Search among crystals of space group R3m that contain carbon for a wanted elastic constant C13

Calculations with SevenNet-l3i5 in SevenNet 0.13.0 were run one candidate at a time to find which of 10 crystals of space group R3m that contain carbon had an elastic constant C13 of 79 GPa, within 3 GPa.

For each candidate, the formation energy was available from previous calculations. These values are listed here.

```
candidate   formation energy (eV/atom)
Zr2Hf3C4N                      −1.1446
ZrNbSiC                        −0.7072
ZrSiC2                          0.0768
ZrSi7C8                        −0.1595
ZrTaSiC                        −0.7074
HfMoCN                         −0.7587
TiNbSiC                        −0.7274
HfNbSiC                        −0.7132
Ti2Ta5SiC6                     −0.7031
Hf7NbC4                        −0.7153
```

For crystals of space group R3m that contain carbon, earlier results had shown that the formation energy and the elastic constant C13 mostly moved in opposite directions, with a higher formation energy giving a lower elastic constant C13. We relied on this when choosing. We started with Hf7NbC4, which gave 93 GPa. Since the value was too high, the next candidate had a higher formation energy. This was Ti2Ta5SiC6, with a formation energy of −0.7031 eV/atom, and it gave 174 GPa. Ti2Ta5SiC6 did not follow the rule of thumb, and its result ended further from the target. The formation energy therefore did not fully decide the outcome, and we carried on. Because the last result was too high, ZrSi7C8, with a higher formation energy of −0.1595 eV/atom, was calculated next and gave 81 GPa. With this result close enough to 79 GPa, the search among the crystals was complete.